CdBr2 (single layer): film height against biaxial strain in its plane

Aim: find the biaxial strain in its plane at which CdBr2 (single layer) has a film height of 3.11 Å, within 0.01 Å, using PBE in Quantum ESPRESSO 7.5. Calculations can be done at -0.75, 0, +0.75 and +1.5 % and at no other settings.

First run at 0 %: 3.14 Å. Too high. One run gives no direction, so the second is at -0.75 %, giving 3.17 Å. Drawing a straight line through the last two results puts the target near +0.75 %. The closest available setting is +0.75 %, which gives 3.11 Å. With this result inside the tolerance, the search is complete.